Goal: the biaxial strain in the (0001) plane at which the density of GaIn2As3 (P3m1) reaches 5.30 g/cm³, within 0.02 g/cm³. Calculations use PET-OMat-S+D3(BJ) in UPET 0.3.1. The available settings are 0, +1.5, +3 and +4.5 %. No others can be run.

First setting 0 %. The value comes out as 5.43 g/cm³. Current value: too high. Since stretching a crystal usually lowers its density, the search moves toward +3 %. The run at +3 % gives 5.20 g/cm³. A straight line through the last two runs reaches the target at about +1.7 %. The nearest available setting is +1.5 %. It gives 5.31 g/cm³. Target met: +1.5 % gives 5.31 g/cm³. Runs made: three runs.

Here are the runs, in the order in which they were done.

\begin{tabular}{lr}
\hline
strain (\%) & density (g/cm³) \\
\hline
0 & 5.43 \\
3 & 5.20 \\
1.5 & 5.31 \\
\hline
\end{tabular}